Finding the biaxial strain in the (001) plane that gives Fe2NiPt (Pmmm) the wanted mean nearest-neighbour distance

We want the biaxial strain in the (001) plane at which Fe2NiPt (Pmmm) has a mean nearest-neighbour distance of 2.4958 Å, within 0.0008 Å. The calculations for this are done with SevenNet-0 in SevenNet. One practical point before we go on: calculations can be done only at 0, +1, +2 and +3 %.

For a start, we try 0 %, which gives 2.5015 Å. Here is what we know so far: the first run used the end of the range, and its value is too high. The remaining settings all lie on one side of it. Trying +2 % next, we get 2.4903 Å. Following a straight line through the last two runs, the target should be at about +1.0 %. So we try +1 %, the nearest available setting, and get 2.4959 Å. This falls within the tolerance, so the search is finished.